Screening crystals that contain cadmium for a specified density

Which of 13 crystals that contain cadmium has a density of 7.533 g/cm³, to within 0.200 g/cm³? To answer this, the density is calculated with PBEsol in VASP for one candidate at a time.

The following table lists the candidates together with their known mean atomic mass.

\begin{tabular}{lrr}
\hline
candidate & structure & mean atomic mass (u) \\
\hline
Zn2Be3Cd2Te7 & R3m & 91.13 \\
Cd2PbTe2Se & Imm2 & 127.70 \\
CdHgAs4 & F222 & 102.11 \\
Lu2CdS4 & spinel & 84.37 \\
MgCd2S3 & P3m1 & 57.55 \\
Mg2Cd2SeS3 & P3m1 & 56.07 \\
SrHfZn2Cd2Sb4 & P2/m & 110.87 \\
Mg2Cd2Te3Se & Pmmm & 91.90 \\
Cs2CdPbBr6 & Fm-3m & 106.49 \\
CdFeCoPb & P4mm & 108.60 \\
Mg2ZnCd2Se2S3 & Cm & 59.29 \\
Cd3Pd3Sb2 & Pm & 112.50 \\
Cd4CuRh & I422 & 102.68 \\
\hline
\end{tabular}

The choice is guided by a trend in earlier results for crystals that contain cadmium: those with a higher mean atomic mass mostly show a higher density. The first calculation, for Zn2Be3Cd2Te7, gives a density of 5.593 g/cm³. To raise the result, the search moves to a higher mean atomic mass, selecting SrHfZn2Cd2Sb4 (110.87 u). The value obtained is 7.458 g/cm³. This identifies the crystal sought, and the search concludes after two runs.